For Pt3Sn (Cu3Au type), the pressure is sought at which a density of 18.239 g/cm³ is obtained, with a tolerance of 0.030 g/cm³. All runs were carried out with PBEsol in SIESTA. The set of settings for which runs are possible is limited to 0, 2, 4, 6 and 8 GPa.

At 0 GPa, a value of 18.064 g/cm³ is obtained. It is known that pressure raises the density. With the value so far too low, 2 GPa was therefore calculated next, giving 18.223 g/cm³. The target value, 18.239 g/cm³, is thus reached within the tolerance, and the search was stopped.